The search for a specified band gap among crystals that contain magnesium

We look among 10 crystals that contain magnesium for one with a band gap of 1.65 eV, within 0.10 eV. The candidates are calculated one after the other with HSE06, using VASP. Each candidate's mean nearest-neighbour distance, known from earlier work of this kind, is given in the table that follows.

| candidate | mean nearest-neighbour distance (Å) |
|---|---|
| MgS (wurtzite) | 2.45 |
| Mg3ZnC4N8 (C2) | 1.42 |
| MgHgTe2 (P-4m2) | 2.81 |
| Mg2Ge2Sb3As (C2) | 2.57 |
| Mg5ZnO6 (P-6m2) | 2.01 |
| Ca5Mg3C16 (Fmmm) | 1.62 |
| MgZrInIr (F-43m) | 2.85 |
| Mg2AlCuS4 (I-42m) | 2.32 |
| MgCd2S3 (Immm) | 2.66 |
| MgPb2SeS2 (I4/mmm) | 2.70 |

Earlier results for crystals that contain magnesium show that those with a larger mean nearest-neighbour distance mostly have a smaller band gap. This guides the choice of the next candidate.

The search begins with MgHgTe2, for which the calculation gives 1.36 eV. As the result lies below the target, the next choice is MgPb2SeS2, with a smaller mean nearest-neighbour distance of 2.70 Å. It gives 1.61 eV. This is the crystal that was sought, so the search stops after two runs.